For GaAlAs2 (P3m1), the minimum direct gap should reach 1.64 eV, give or take 0.02 eV. The setting varied is the biaxial strain in the (0001) plane, and each run uses HSE06@PBE in GPAW 26.7.0. The crystal structures were relaxed with PBEsol before these calculations. Runs are available only at the following settings: -1.5, -0.75, 0, +0.75 and +1.5 %.

Starting at 0 %, the calculation gives 1.54 eV. The value is below the target, and a single run cannot tell the direction. A second run at -1.5 % gives 1.69 eV. Drawing a straight line through the last two results puts the target near -1.00 %. The closest setting on offer is -0.75 %, and it gives 1.63 eV. That is within the tolerance, so the search ends here.